This run series determines the biaxial strain in its plane at which the film height of Mg2SnBr6 (single layer) reaches 3.24 Å, within 0.01 Å. Each run is a PBEsol calculation in VASP 6.6.1. Only the settings -1.6, -0.8, 0, +0.8 and +1.6 % are available for runs.

The first run is at 0 %. It gives 3.28 Å. Since the value is too high, the setting has to change. Which way to change it is unknown after one run. The run at -0.8 % gives 3.32 Å. A linear estimate from the last two runs puts the target near +0.80 %. The closest setting that can be used is +0.8 %. It gives 3.24 Å. The target of 3.24 Å is reached within the tolerance. The search stops after three runs.